# Among crystals of space group C2/m: a crystal with a specified shear modulus

One candidate at a time, the shear modulus of 14 crystals of space group C2/m is calculated with PET-MAD-S 1.6 in UPET 0.3.1 until one comes to 142.01 GPa within 6.00 GPa.

Earlier calculations give the following mean nearest-neighbour distance for each candidate.

| candidate | mean nearest-neighbour distance (Å) |
|---|---|
| Zn2Pb3Te4Se | 2.74 |
| Hf4TiC5 | 2.27 |
| Ta2Br | 2.69 |
| Sc2AlInN4 | 2.15 |
| NbV2Si6 | 2.56 |
| Nb3CN2 | 2.19 |
| Cd2Sn2Te3Se | 3.00 |
| HfTi2CN2 | 2.15 |
| BaSrCd4P4 | 2.75 |
| Ga4Ru3 | 2.52 |
| TiGa6W | 2.64 |
| GeSnBi2Sb2Te8 | 3.02 |
| HfTaC2 | 2.25 |
| Ti6Al5Ga | 2.80 |

Earlier results suggest that, within crystals of space group C2/m, the shear modulus is mostly lower where the mean nearest-neighbour distance is larger. This informs the next choice.

First comes Zn2Pb3Te4Se. Its shear modulus is 15.08 GPa. Below target. Next is Sc2AlInN4, whose mean nearest-neighbour distance is smaller, at 2.15 Å. It returns 137.96 GPa. The search ends with this crystal, which meets the target after two runs.